Among 8 crystals of space group P4/mbm, one with a maximum zone-centre phonon frequency without LO shift of 334.9 cm⁻¹ is sought. The tolerance is 20.0 cm⁻¹. Calculations run one by one with SevenNet 0.13.0 and SevenNet-l3i5. The candidates and their known mean atomic masses are listed below.

| candidate | mean atomic mass (u) |
|---|---|
| Ca3In2 | 69.97 |
| K3SiBr7 | 64.06 |
| Cr3B2 | 35.52 |
| GeSeS | 61.22 |
| Ca3Ag2 | 67.19 |
| Ca3Hg2 | 104.28 |
| Sr2ZrSnO6 | 48.12 |
| K3CrF7 | 27.48 |

This search draws on earlier results for crystals of space group P4/mbm. In those, the maximum zone-centre phonon frequency without LO shift was mostly lower when the mean atomic mass was higher. The next candidate is chosen accordingly.

First, Ca3In2 is calculated. It gives 156.9 cm⁻¹.

The result falls short. Next comes Sr2ZrSnO6, with a lower mean atomic mass of 48.12 u. The calculation gives 780.0 cm⁻¹.

The linear estimate from the last two results is a mean atomic mass of roughly 63.73 u. K3SiBr7, with 64.06 u, is the closest of those left, and its result is 343.0 cm⁻¹.

With this result the search is complete after three runs. This crystal is the answer.